Goal: find among 14 crystals that contain carbon one with a shear modulus of 182.0 GPa within 6.0 GPa. Candidates are calculated one after another using PBEsol in the unnamed plane-wave code.

The following table gives the formation energy of each candidate. All values come from earlier calculations.

| candidate | structure | formation energy (eV/atom) |
|---|---|---|
| TaNbC | P-3m1 | −0.609 |
| MoGeC2 | R3m | 0.597 |
| Zr3C2N | P-3m1 | −1.306 |
| Si4SnC | P1 | 0.203 |
| ZrHfCN | P4/mmm | −1.478 |
| ZrAl2W3C2 | P3m1 | −0.226 |
| Ti3Mo3C2N4 | P-3m1 | −0.710 |
| TaV2CN2 | P3m1 | −0.927 |
| VW2MoC4 | Pmm2 | −0.215 |
| Mn2FeC6N6 | P-31m | 0.189 |
| ZrVC | R3m | −0.478 |
| NbAlC2 | R-3m | −0.087 |
| Si4GeC5 | I-4 | −0.145 |
| TiAlMoC | P6_3mc | −0.574 |

Guide for this search: among crystals that contain carbon, those with a higher formation energy mostly have a lower shear modulus. This comes from earlier results.

Candidate 1 is VW2MoC4. The calculated shear modulus is 233.2 GPa. Too high. So the next pick has a higher formation energy. Si4SnC, with 0.203 eV/atom, gives 63.4 GPa. Linear estimate: formation energy about −0.089 eV/atom. Closest left: NbAlC2, at −0.087 eV/atom. Value: 139.3 GPa. That is too low. Next comes a crystal with a lower formation energy: Si4GeC5, at −0.145 eV/atom. It gives 179.0 GPa. The target was 182.0 GPa. This crystal meets it. No further candidates are needed.